At which pressure does the density of TiSnS4 (P3m1) equal 4.15 g/cm³, within 0.01 g/cm³? Calculations with PBE+D3(BJ) in VASP settle it. Settings are fixed in advance. They are 0, 0.5, 1, 1.5 and 2 GPa, and runs are possible at these only.

At 0 GPa, the first calculation gives 3.95 g/cm³. So far the result is too low. Since pressure raises the density, the search moves to 0.5 GPa. That run gives 4.01 g/cm³. The last two runs define a straight line. It meets the target near 1.67 GPa. The run is made at 1.5 GPa, the nearest setting, and gives 4.11 g/cm³. The last two runs suggest, on a straight line, a setting of about 1.90 GPa. The nearest available one is 2 GPa. At 2 GPa, the value is 4.15 g/cm³. That is close enough to 4.15 g/cm³. No further runs are needed.